Screening crystals of space group R-3m that contain nitrogen for a target bulk modulus

Using UPET with PET-MAD-S 1.6+D3(BJ), we screen 10 crystals of space group R-3m that contain nitrogen one by one for a bulk modulus of 251.4 GPa within 2.0 GPa. Earlier calculations give the formation energy of each candidate:

| candidate | formation energy (eV/atom) |
|---|---|
| YSc2InN4 | -1.64 |
| Si3Ge3N8 | -0.71 |
| ZnGeN2 | 0.01 |
| MgGeN2 | -0.61 |
| YAlN2 | -1.59 |
| Sc2Al2InN5 | -1.47 |
| ScAl2InN4 | -1.26 |
| Hf3Si3N8 | -1.29 |
| Sc2Al2GaN5 | -1.55 |
| YSc2Al2N5 | -1.83 |

Among crystals of space group R-3m that contain nitrogen, a higher formation energy has mostly gone with a higher bulk modulus in earlier results, and this guides the search.

The first candidate, Sc2Al2InN5, gives 227.2 GPa. This is too low, so a crystal with a higher formation energy follows: Si3Ge3N8 (-0.71 eV/atom), giving 275.3 GPa. From a straight line through the last two points, the target lies at a formation energy near -1.09 eV/atom. We calculate ScAl2InN4 (-1.26 eV/atom) and obtain 231.7 GPa. The search ends without a match. The results so far and the guiding rule place the wanted formation energy between -1.26 eV/atom and -0.71 eV/atom, but no untried candidate falls in this interval. The closest result is that of ScAl2InN4, at 231.7 GPa.